Of 14 crystals of four elements, the one whose effective electron mass equals 0.21 mₑ to within 0.04 mₑ is to be identified. Calculations are done singly, with PBE using VASP.

Earlier calculations provide the band gap for every candidate, as given in the following table.

```
candidate            band gap (eV)
Ba2NaLiAs2 (P-62m)            0.67
Al3GaInAs5 (R3m)              0.33
Hf2SiSnO8 (Pmm2)              3.41
CsRb2Sn3Br9 (P-3m1)           0.63
MgCdTeS (R3m)                 0.76
Cs2Rb2BrCl3 (P4mm)            4.57
NbSi2BiO8 (I-4m2)             1.09
YAl2GaO6 (R3)                 4.05
Al5InSb5As (Cm)               0.50
Cs2CaZnBr6 (Fm-3m)            2.49
LaSc3Co4Te4 (P-43m)           0.78
GeSnSb4S8 (Cm)                0.43
CsInPb2F6 (R3)                3.60
Y3ZnTlAs4 (P-43m)             1.02
```

The choice is guided by a trend seen in earlier results for crystals of four elements: where the band gap is larger, the effective electron mass is mostly larger as well.

The first calculation, for Al5InSb5As, yielded 0.06 mₑ.

Too low. Following the rule of thumb, NbSi2BiO8 was chosen next for its larger band gap of 1.09 eV, and it gave 1.38 mₑ.

A linear estimate from the last two results placed the target at a band gap of about 0.57 eV. The nearest candidate left was CsRb2Sn3Br9 (0.63 eV), which gave 0.13 mₑ.

The straight line through the two latest results met the target at a band gap of about 0.66 eV, and Ba2NaLiAs2, at 0.67 eV, was the nearest candidate left. It gave 0.19 mₑ.

The result matches the target of 0.21 mₑ, so this is the crystal that was looked for. The search took four runs.